Problem: at which share of Pb replaced by Sn does the volume per atom of CsPbBr3 (cubic perovskite) reach 40.5 Å³, within 0.1 Å³? Calculations with PBEsol in VASP answer this. Admissible settings: 0, 33.3, 66.7 and 100 %. No intermediate values can be computed.

First run: 66.7 %, result 39.0 Å³.

Since the value is below the target and one run gives no direction, the next run is at 33.3 %. The result is 39.7 Å³.

The value moved toward the target but did not reach it. Going further, to 0 %, gives 40.5 Å³.

With 40.5 Å³ at 0 %, the condition is fulfilled after three runs.